The goal is to find the pressure at which the volume per atom of TiZnO3 (R-3) comes to 9.80 Å³, give or take 0.02 Å³. The tool for this is PBEsol, run in the unnamed plane-wave code. Runs were possible at a fixed set of values, namely -2, -1, 0, 0.3, 0.7, 1.5, 3, 5, 7.5 and 10 GPa.

A first run at -2 GPa returns 10.33 Å³. A known effect guides the next step: pressure lowers the volume per atom. The value so far is too high. So the search moves to 0 GPa. That run gives 10.22 Å³. Following a straight line through the last two points leads to about 7.64 GPa. The nearest setting on offer is 7.5 GPa, and it yields 9.85 Å³. Right direction, not far enough. The search continues at 10 GPa, which yields 9.74 Å³. Here the search comes up empty. The target of 9.80 Å³ falls between the results of the neighbouring settings 7.5 GPa and 10 GPa. Neither one is close enough. 7.5 GPa comes nearest, with 9.85 Å³. Interpolating in a straight line suggests the target would be reached at about 8.64 GPa.